**Search for a specified minimum direct gap in crystals of three elements**

This section identifies which of 11 crystals of three elements reaches a minimum direct gap of 6.70 eV to within 0.20 eV. Each candidate is calculated in turn with rVV10 in the unnamed code.

Below, each candidate is listed with its known mean atomic mass.

```
candidate  structure  mean atomic mass (u)
W2TeSe3         P3m1                   122
NbBr3O          C2/m                    70
H3CCl         P2_1/c                    10
H3CBr         P2_1/c                    19
SiSeS           P2/m                    46
SnPb3O4         I4mm                   101
SbTeI           P3m1                   125
SiGeP2          P3m1                    41
SiGeO4        I4_1/a                    27
ScSiSe3        P-31m                    62
H3CF          P2_1/c                     7
```

The choice of candidates follows a trend from earlier results for crystals of three elements: a higher mean atomic mass mostly comes with a smaller minimum direct gap.

The first candidate is H3CCl, with a calculated minimum direct gap of 5.10 eV.

This is below the target, so a crystal with a lower mean atomic mass is next: H3CF, with 7 u. It gives 6.78 eV.

With a result matching 6.70 eV, this crystal is the one sought, identified after two runs.